The task is to find the biaxial strain in the (001) plane at which In4Au (Ccce) has a strain normal to the plane of -0.8 %. A deviation of 0.2 % is allowed. Each run is a calculation with MACE-MPA-0, done in MACE. Calculations are available only at -1.5, -0.75, +0.75 and +1.5 %.

At -1.5 %, the first calculation gives 2.0 %.

We have a value that is too high. It is known that a crystal that is stretched in a plane usually gets thinner across it. This points to +0.75 % as the next setting. That run gives -0.9 %.

This is within the tolerance, so the search ends.